At which biaxial strain in the (001) plane does the minimum direct gap of Zr3HfO8 (P-42m) reach 3.744 eV, within 0.030 eV? Answered by PBEsol calculations in VASP 6.6.1. Choice of setting is restricted to -1, 0, +1 and +2 %.

Beginning at 0 %: 4.186 eV. Above target, direction unknown. Second run at +1 %: 3.969 eV. The last two points, joined by a straight line, give about +2.0 %. Closest available is +2 %, giving 3.746 eV. That meets the target of 3.744 eV within tolerance after three runs. Search complete.